Using UPET 0.3.1 with PET-MAD-S 1.6, we search for the shear strain between [010] and [100] at which the mean nearest-neighbour distance of Ti2NbN3 (C2/m) equals 2.1100 Å to within 0.0005 Å. The settings open to us are limited to 0, +1.2, +2.4 and +3.6 %, so only these can be considered.

We begin at +3.6 %, which gives 2.1070 Å. Since the first run sat at an extreme setting and gave too low a value, only one direction is left to search. The next run used +2.4 %. It gave 2.1102 Å. The result is within the tolerance of the target value, so no further runs are needed. In total the search took two runs. If we interpolate between the runs, the value 2.1100 Å itself lies at about +2.48 %.